At what biaxial strain in the (110) plane is the minimum direct gap of KHF2 (I4/mcm) equal to 7.071 eV, within 0.020 eV? We answer with LDA runs in VASP. The available settings are limited to -2.4, -1.2, 0, +1.2 and +2.4 %.

Run 1, at 0 %, gives 7.294 eV. This is too high, and one run cannot show which way to go, so a second run is made at -2.4 %. It gives 7.417 eV.

Wrong direction. Going to +2.4 %, on the other side, gives 7.062 eV. Close enough to 7.071 eV, within the tolerance. Done. By interpolating between runs, the value 7.071 eV itself falls at about +2.31 %.